To find the pressure at which the volume per atom of CsI (CsCl type) comes to 48.57 Å³ (within 0.60 Å³), I ran SCAN calculations in GPAW. The available runs are at 0, 2, 4 and 8 GPa, and computing at any other setting was not possible.

First try: 2 GPa, which gives 43.31 Å³.

The value so far is too low. Since pressure lowers the volume per atom, the next setting to try is 0 GPa, which gave 48.70 Å³.

Close enough: the result is within tolerance, and two runs were needed in total.

To hit 48.57 Å³ exactly, interpolation between runs suggests about 0.05 GPa.